### Reaching a set density in TiNbVO6 (Cm) by changing the biaxial strain in the (001) plane

The question is at which biaxial strain in the (001) plane the density of TiNbVO6 (Cm) reaches 4.322 g/cm³, within 0.010 g/cm³. We answer it with MACE-MPA-0 calculations in MACE 0.3.16. The available runs are at -3, -1.5, 0, +1.5 and +3 % only.

Starting from −3 %, we obtain 4.468 g/cm³.

We are too high at the moment. We know that stretching a crystal usually lowers its density. That points to 0 %, which gives 4.360 g/cm³.

A linear estimate through the last two runs points to about +1.1 %. We run the nearest setting, +1.5 %, and obtain 4.321 g/cm³.

That lands within the tolerance around the target 4.322 g/cm³, and we stop.